The target is an in-plane stress of -1.4 GPa for Co2Pt4Ge3 (Amm2), with a tolerance of 0.2 GPa. Runs with MACE-MPA-0 in MACE are made at different values of the biaxial strain in the (001) plane until it is met. The accessible settings are limited to -1, -0.5, +0.5 and +1 %.

The first setting tried is -0.5 %. It gives -1.0 GPa.

So far the value is too high. The relevant fact is that more stretching needs more tensile stress. Accordingly, -1 % is tried next. Its result is -2.0 GPa.

The search ends without a setting inside the tolerance. The target of -1.4 GPa falls between the results for the adjacent settings -1 % and -0.5 %. The better of these is -0.5 %, which gives -1.0 GPa. Interpolating linearly between them gives roughly -0.70 %.